At which strain along [010] under uniaxial stress the uniaxial stress of Li3VO4 (Pmn2_1) comes to 1.3 GPa, within 0.1 GPa, is settled here by calculations with PBE in Quantum ESPRESSO 7.5. Only the settings -1.6, -0.8, +0.8 and +1.6 % were available for the runs.

The first run, at -1.6 %, gives -1.4 GPa.

It is known that more stretching needs more tensile stress. With the present value too low, the next run therefore uses -0.8 %, which yields -0.7 GPa.

According to a linear estimate from the last two runs, the target lies near +1.49 %. The closest available setting, +1.6 %, gives 1.4 GPa.

Here the tolerance is met, and the search stops after three runs in total.